A crystal with a set surface energy among films that contain palladium

Search among 8 films that contain palladium for a surface energy of 1.650 J/m² within 0.030 J/m², calculating one candidate at a time with r2SCAN in GPAW 26.7.0. Mean nearest-neighbour distance for each candidate, from earlier calculations:

```
candidate      crystal structure    film  mean nearest-neighbour distance (Å)
CaPd2Ge2(100)             I4/mmm   4.3 Å                                 2.55
PdRuGe2(010)              Pmn2_1  11.6 Å                                 2.48
PdGe(010)                   Pnma   5.3 Å                                 2.47
In2Pd(010)                I4/mmm   3.7 Å                                 2.74
PdPtAs4(001)              P2_1/c  12.0 Å                                 2.44
Al2Pd(311)          antifluorite   7.1 Å                                 2.49
Pd4Se(001)               P-42_1c  11.3 Å                                 2.46
CaPd2As2(100)             I4/mmm   8.6 Å                                 2.58
```

In earlier results for films that contain palladium, the surface energy is mostly lower when the mean nearest-neighbour distance is larger. This is used to pick candidates. Run 1 is PdRuGe2(010), with surface energy at 2.111 J/m². This is too high, so a crystal with a larger mean nearest-neighbour distance is taken next: CaPd2Ge2(100), whose mean nearest-neighbour distance is 2.55 Å. It gives 1.038 J/m². Linear estimate from the last two results: mean nearest-neighbour distance about 2.51 Å. Closest remaining is Al2Pd(311), at 2.49 Å, giving 1.652 J/m². This crystal lies within tolerance of the target, and the search is complete.